At which strain along [111] under uniaxial stress does SnSb (rock salt) reach a mean nearest-neighbour distance of 3.0947 Å, within 0.0004 Å? We answer this with PBE calculations in VASP 6.6.1. Runs can only be done at -2, -1, 0, +1 and +2 %.

First, at +1 %: 3.0971 Å. The value so far is too high. Since stretching a crystal usually moves its atoms apart, the next run uses 0 %, which gives 3.0948 Å. Since this falls within the tolerance, no further run is needed.